Using PBE in FLEUR MaX-R8.1, we calculate the band gap of 11 crystals of space group Pm one at a time until we find one that reaches 0.17 eV within 0.02 eV. All crystal structures had first been relaxed with rev-vdW-DF2, and the calculations were then carried out on those structures.

As a guide, the following table gives the known mean atomic mass of each candidate.

| candidate | mean atomic mass (u) |
|---|---|
| Ge3SnS4 | 58.10 |
| MoTeSe | 100.84 |
| Ge3SnTe2Se2 | 93.72 |
| Ge7SnTe3Se5 | 87.80 |
| Ge4TeSeS2 | 70.15 |
| Ge2Sn2Te3Se | 105.56 |
| Ge3SnSe4 | 81.56 |
| Sn4SeS3 | 81.25 |
| Ge8Se7S | 72.87 |
| Ge7SnTe2Se5S | 81.83 |
| Ge4TeSe2S | 76.02 |

Since earlier results for crystals of space group Pm mostly pair a higher mean atomic mass with a smaller band gap, we can use the mean atomic mass to steer the search among these candidates. We start with MoTeSe, whose band gap comes out as 0.66 eV. Since the result is too high, Ge2Sn2Te3Se comes next. Its mean atomic mass of 105.56 u is higher. The calculation gives 0.17 eV. That falls within the tolerance, so the search ends here with this crystal after two runs.